Runs with r2SCAN+D3(BJ) in GPAW 26.7.0 are used to find the biaxial strain in the (0001) plane at which InSe (P6_3/mmc) reaches a band gap of 0.873 eV. A deviation of up to 0.040 eV is accepted. We can run at -2, -1, 0, +1 and +2 %. No other settings are possible.

The search begins with a run at +2 %, which gives 0.481 eV. The first run sat at the edge of the available settings. Its value came out too low. All remaining candidates lie on one side, and 0 % is next. It yields 0.861 eV. The tolerance is met, so the search ends. It took two runs in total.